Using VASP with rSCAN, we calculate the density of states near the Fermi level of 15 crystals that contain tantalum one at a time, until one reaches 0.620 states/eV per atom within 0.030 states/eV per atom. The following table gives the mean nearest-neighbour distance for each candidate, as obtained in earlier calculations.

| candidate | structure | mean nearest-neighbour distance (Å) |
|---|---|---|
| Ta6AlSb | Pm-3 | 2.671 |
| Ta2W3N5 | P-6m2 | 2.192 |
| Ta2WMo2 | Fmmm | 2.724 |
| TaNbRu2 | P4/mmm | 2.709 |
| TaNb | CsCl type | 2.866 |
| Ta2NbAl6 | C222 | 2.706 |
| TaWC2 | P4/mmm | 2.199 |
| TiTa3Si4 | Pm-3m | 2.559 |
| TiTaMo6 | P4/mmm | 2.738 |
| TaSn | P6_3/mmc | 2.738 |
| Ta2NbP3 | P-3m1 | 2.516 |
| TaC | rock salt | 2.231 |
| TaNb4C2N3 | P-6m2 | 2.236 |
| TaNbNi6 | Pmm2 | 2.501 |
| TaCr2WP4 | Amm2 | 2.372 |

To choose among the candidates, we use a trend seen in earlier results for crystals that contain tantalum: those with a larger mean nearest-neighbour distance mostly show a higher density of states near the Fermi level.

For Ta6AlSb, the first crystal we calculate, the density of states near the Fermi level is 1.104 states/eV per atom. That lies above the target, so we look for a smaller mean nearest-neighbour distance. The choice is TaCr2WP4, whose mean nearest-neighbour distance is 2.372 Å, and the result is 0.388 states/eV per atom. From a linear estimate based on the last two runs, the target should lie at a mean nearest-neighbour distance near 2.469 Å. The closest candidate left is TaNbNi6, with 2.501 Å. Its result is 0.593 states/eV per atom. TaNbNi6 meets the target with 0.593 states/eV per atom, against 0.620 states/eV per atom, after three runs.